We wish to know the biaxial strain in the (001) plane at which the volume per atom of ZnCdTe2 (Pmn2_1) comes to 31.35 Å³, give or take 0.07 Å³. Calculations with PBE+D3, carried out in SIESTA, will settle the question. We are restricted to the settings -1, 0, +1 and +2 %, since runs are possible at these and at no others.

Starting at 0 %, the result is 31.22 Å³. It is known that stretching a crystal usually gives it more volume. With the present result too low, that points us towards +1 %, and the calculation there gives 31.57 Å³. No available setting meets the tolerance. The target, 31.35 Å³, falls between the results at the neighbouring settings 0 % and +1 %, and the nearer of them is 0 %, giving 31.22 Å³. Interpolating linearly between the two, we would reach the target at roughly +0.4 %.